The question is at which strain along [001] under uniaxial stress the transverse strain of Ga3As2P (Cm) reaches 0.360 %, within 0.070 %. We answer it with SevenNet-l3i5 calculations in SevenNet. The set of possible runs is limited to -2.4, -1.2, +1.2 and +2.4 %.

At +1.2 %, the first calculation comes out at -0.361 %. The value so far is too low. We know that a crystal that is stretched in one direction usually shrinks across it, so the next setting should lie on the side that corrects this. That points to -2.4 %, which gives 0.739 %. A straight line through the last two results hits the target at roughly -1.2 %. The nearest setting to that is -1.2 %, which gives 0.368 %. That is within the tolerance, so the search ends here, after three runs.